I look for a shear modulus of 19.5 GPa, within 2.0 GPa, among 10 elemental crystals. The calculations are done with PBE+D3(BJ) in VASP, one crystal at a time.

Here is the mean nearest-neighbour distance of each candidate, as found in earlier calculations.

| candidate | mean nearest-neighbour distance (Å) |
|---|---|
| Cs (fcc) | 5.389 |
| As (Cmce) | 2.490 |
| Cu (fcc) | 2.523 |
| Sn (diamond) | 2.846 |
| Sb (bcc) | 3.225 |
| Al (fcc) | 2.815 |
| Ge (diamond) | 2.478 |
| As (C2/m) | 2.688 |
| Cd (fcc) | 3.114 |
| In (I4/mmm) | 3.300 |

Earlier results tell me that, for elemental crystals, the shear modulus mostly goes down when the mean nearest-neighbour distance goes up. This guides which candidate I try next.

1. Starting with Al, I get 35.5 GPa.
2. The result is too high. The next candidate should have a larger mean nearest-neighbour distance, so I take In, with 3.300 Å, and obtain 4.5 GPa.
3. From a linear estimate based on the last two results, the target should lie near a mean nearest-neighbour distance of 3.065 Å. The closest remaining candidate is Cd (3.114 Å). It gives 5.6 GPa.
4. That is too low, so I turn to a crystal with a smaller mean nearest-neighbour distance: Sn, at 2.846 Å. It gives 20.7 GPa.

That meets the target 19.5 GPa within the tolerance, so the search ends with this crystal.